Finding the strain along [111] under uniaxial stress that gives FeNi6Pt (Fm-3m) a desired mean nearest-neighbour distance

At which strain along [111] under uniaxial stress does the mean nearest-neighbour distance of FeNi6Pt (Fm-3m) come to 2.473 Å, within a tolerance of 0.004 Å? To answer this, a series of EAM calculations was run in LAMMPS. Calculations are available only at -4.5, -3, -1.5 and 0 %, so the answer can be given only in terms of these settings.

At -3 %, the initial run produces 2.459 Å.
The value obtained so far is too low, and since stretching a crystal usually moves its atoms apart, the next run was placed at 0 %, which gave 2.502 Å.
Drawing a straight line through the two most recent runs places the target at roughly -2.0 %, so the next run is made at the nearest available setting, -1.5 %, and gives 2.480 Å.
The search ends without a setting that meets the tolerance. The target of 2.473 Å lies between the results at the neighbouring settings -3 % and -1.5 %, yet neither comes close enough, the nearer being -1.5 % with 2.480 Å. A straight line between the two results would reach the target at about -2.0 %.